### Screening crystals that contain titanium by density of states near the Fermi level

This search goes through 13 crystals that contain titanium for a density of states near the Fermi level of 0.25 states/eV per atom, within 0.02 states/eV per atom. HISS calculations in the unnamed plane-wave code treat one candidate at a time. The structures used here are r2SCAN relaxations. Each candidate's mean atomic mass, known beforehand, is given below.

```
candidate            mean atomic mass (u)
TiTa4Mo5 (P4/mmm)                     125
Ti2TaWSi4 (Pmm2)                       72
Zr3Ti3SiGe2 (P-62m)                    66
Ti2InN (R3m)                           56
TiAu (P4/nmm)                         122
Ti2SiN (R3m)                           34
Ti2TaBi (P4/mmm)                      121
MgTiPt2 (P4/mmm)                      116
Ti2AlN (R3m)                           34
Ti2Ta3 (I4/mmm)                       128
Ti2NbWSi4 (Pmm2)                       61
TiSiGe (F222)                          50
HfTi2WSi4 (Pmm2)                       71
```

In earlier results for crystals that contain titanium, mean atomic mass and density of states near the Fermi level mostly rise together. A candidate with a higher mean atomic mass is therefore expected to have a higher density of states near the Fermi level.

1. First: Ti2SiN. Result: 0.22 states/eV per atom.
2. Too low. Next comes TiSiGe, with a higher mean atomic mass of 50 u. Result: 0.26 states/eV per atom.

That matches 0.25 states/eV per atom within the tolerance. The search stops after two runs.